Which biaxial strain in its plane gives HfS3 (single layer) the film height we want

Here's the question. At what biaxial strain in its plane does the film height of HfS3 (single layer) reach 5.797 Å, within 0.006 Å? We answer it with MACE-MPA-0+D3(BJ) calculations in MACE. Runs are possible at 0, +0.8, +1.6 and +2.4 %. That's the full list.

Let's begin at 0 %. We get 5.923 Å. Too high at the extreme setting. So we can drop that end and look only the other way. +0.8 % is next. The result is 5.881 Å. The straight line through the last two results reaches the target near +2.40 %. So next is +2.4 %, the closest we have. That gives 5.800 Å. This one is within the tolerance. So we are finished. It took three runs.